Tuning the uniaxial stress of SiGeN2O (Cm) through the strain along [010] under uniaxial stress

At which strain along [010] under uniaxial stress does the uniaxial stress of SiGeN2O (Cm) come to -4.46 GPa, within 0.40 GPa? This is determined here by calculations with CHGNet 0.3.0+D3(BJ), carried out in the chgnet package. Runs can be performed at -3, -1.5, +1.5 and +3 %, and at no settings in between.

The search begins at +3 %, with a result of 4.33 GPa. At this point the result is too high. It is known that more stretching needs more tensile stress. This points the search toward -1.5 %, where the value is -2.21 GPa. From the last two runs, a linear estimate puts the target at about -3.0 %. The closest setting available is -3 %, and there the result is -4.53 GPa. The value is close enough to the target, and the search ends after three runs.